The question is which of 11 crystals with the zinc-blende structure has a band gap of 1.313 eV, within 0.200 eV. I calculated the band gap for one candidate at a time, with r2SCAN in VASP. Before these calculations, the structures were relaxed with PBEsol.

For all candidates, the mean atomic mass is known beforehand:

```
candidate  mean atomic mass (u)
BN                        12.41
SiSn                      73.40
GaSb                      95.74
ZnSe                      72.18
MgO                       20.15
HgTe                     164.09
BP                        20.89
InN                       64.41
InBi                     161.90
CdSe                      95.69
CuI                       95.22
```

I went by a trend seen in earlier results for crystals with the zinc-blende structure. Those with a higher mean atomic mass mostly have a smaller band gap. The first candidate is CdSe. Its band gap comes out as 1.096 eV. Too low, so I picked SiSn, whose mean atomic mass is lower at 73.40 u. Its result is 0.795 eV. With SiSn, the rule of thumb failed. Other factors besides mean atomic mass matter here. To bring the value up, the next candidate is InN, whose mean atomic mass is lower at 64.41 u. The result is 0.000 eV. InN took the result further from the target. That shows the mean atomic mass is only a rough guide. To raise the result, I turned to BP, which has a lower mean atomic mass of 20.89 u. Its result is 1.432 eV. That settles it, after four runs in total.